Which of 9 crystals of space group R3m has a band gap of 1.958 eV, within 0.080 eV? The band gap is calculated one candidate at a time with TPSS in VASP 6.6.1. Relaxation of the structures was done earlier with LDA, not with the method used here. The table below gives the known mean atomic mass for each candidate.

```
candidate   mean atomic mass (u)
InGaZnO4                   44.85
Hg2TeS                    140.21
ZnAlInO4                   38.74
Hg2AsBr                   139.00
Sc2GaIn2N5                 45.93
GePb5C4                   115.67
MgPbS2                     73.91
Pb2SeS                    131.36
ScZnAlO4                   28.76
```

Among crystals of space group R3m, earlier results link a higher mean atomic mass to a smaller band gap in most cases. We use this to choose.

GePb5C4 is calculated first. The band gap is 0.000 eV. The value is below the target, so we pick a lower mean atomic mass. ZnAlInO4 has 38.74 u and gives 2.006 eV. That is within the tolerance, so this crystal is the one sought. The search took two runs.